At which biaxial strain in the (001) plane does the density of Al3Ag (C2/m) reach 4.75 g/cm³, within 0.01 g/cm³? Calculations with PBEsol in VASP are used to find out. Runs can be performed at -1.6, -0.8, 0, +0.8 and +1.6 % and at no other settings.

Run one is made at +0.8 % and gives 4.78 g/cm³.

The current result is too high, and stretching a crystal usually lowers its density. This points to +1.6 % as the next setting. The run there gives 4.73 g/cm³. The target of 4.75 g/cm³ falls between the results of the neighbouring settings +0.8 % and +1.6 %. Both results lie outside the tolerance, so no setting is found. Of the two, +1.6 % comes closest, with 4.73 g/cm³. Interpolating linearly gives about +1.28 %.